Searching crystals that contain copper for a desired effective electron mass

Among 13 crystals that contain copper, we look for one with an effective electron mass of 0.133 mₑ, within 0.020 mₑ, calculating the effective electron mass with r2SCAN in VASP for one candidate at a time. All structures were taken from an earlier relaxation with PBE. Earlier calculations give the minimum direct gap for every candidate, as summarised in the following table.

| candidate | structure | minimum direct gap (eV) |
|---|---|---|
| CuAgCl2 | P3m1 | 0.58 |
| Cu5Br4Cl | I4/mmm | 1.53 |
| AlGaCu2O4 | P-3m1 | 2.38 |
| CuSbS2 | C2/c | 1.31 |
| AlGaCu2O4 | P2/m | 1.63 |
| CuSbSO | R3m | 1.58 |
| NaLi2TiCuSe4 | P-42m | 2.07 |
| CoCuSeO | R3m | 1.17 |
| InCu7O4 | P2/m | 0.86 |
| Zn2AlCuSe4 | I-42m | 1.28 |
| AlInCu2O4 | Imm2 | 1.30 |
| ScAlCu2O4 | P-3m1 | 2.59 |
| Cu6Hg3As4S12 | R3 | 0.45 |

Earlier results for crystals that contain copper show that those with a larger minimum direct gap mostly have a larger effective electron mass, and we use this to guide the choice among them.

Calculating Cu5Br4Cl first, we find an effective electron mass of 0.218 mₑ. To bring the result down, we pick a crystal with a smaller minimum direct gap, namely AlInCu2O4 (1.30 eV), and obtain 0.536 mₑ. The result for AlInCu2O4 moved away from the target, against the rule of thumb, so the minimum direct gap is not all that matters here. We continue the search. Since the value is too high, the next candidate should have a smaller minimum direct gap. We chose Cu6Hg3As4S12, with 0.45 eV, and found 0.121 mₑ. The result falls within the tolerance, so this is the crystal the search was after.